# Finding the strain along [110] under uniaxial stress at which Hf4SiGeSn2O16 (P-4m2) reaches a chosen uniaxial stress

Using SevenNet 0.13.0 with SevenNet-l3i5, several runs were made to find the strain along [110] under uniaxial stress at which Hf4SiGeSn2O16 (P-4m2) has a uniaxial stress of 0.9 GPa, allowing a difference of 0.2 GPa. No settings other than -1.6, -0.8, +0.8 and +1.6 % can be used in the calculations.

The first run, at -1.6 %, gives -1.8 GPa.

Because more stretching needs more tensile stress, and the value at this point is too low, it makes sense to move to -0.8 %. This run gave -0.9 GPa.

From the last two runs, a straight line would reach the target near +0.80 %. Since the nearest available setting is +0.8 %, the next run uses it and gives 1.0 GPa.

With this value inside the tolerance, the search is finished.